Searching among crystals that contain cadmium for a target band gap

Among 10 crystals that contain cadmium, we look for a band gap of 2.415 eV, allowing a tolerance of 0.090 eV. The band gap is computed with HISS in the unnamed code, one candidate at a time. Prior to these calculations, the structures were relaxed with r2SCAN.

Each candidate's mean atomic mass is available beforehand and is shown below.

| candidate | structure | mean atomic mass (u) |
|---|---|---|
| MgCdPb2P4 | I-4 | 84.4 |
| Zn3CdS4 | P-43m | 54.6 |
| ZnCdSe2 | P3m1 | 83.9 |
| MgCdGe2P4 | I-4 | 50.7 |
| MgCdSn2P4 | I-4 | 62.3 |
| CdZnS2 | P-4m2 | 60.5 |
| CdZnS2 | P3m1 | 60.5 |
| ZnCdO2 | P3m1 | 52.4 |
| Ga4CdBi4S | R3m | 125.9 |
| CdGeAs2 | I-42d | 83.7 |

The choice of the next candidate follows a tendency seen in earlier results for crystals that contain cadmium, where a higher mean atomic mass mostly goes with a smaller band gap.

Starting with MgCdPb2P4, we obtain a band gap of 0.926 eV.

Because this is too low, the search moves to ZnCdO2, a crystal with a lower mean atomic mass of 52.4 u. Its result is 1.607 eV.

This is too low, so a crystal with a lower mean atomic mass comes next: MgCdGe2P4, whose mean atomic mass is 50.7 u. It gives 2.428 eV.

This crystal is therefore the one that was sought, and the search ends after three runs.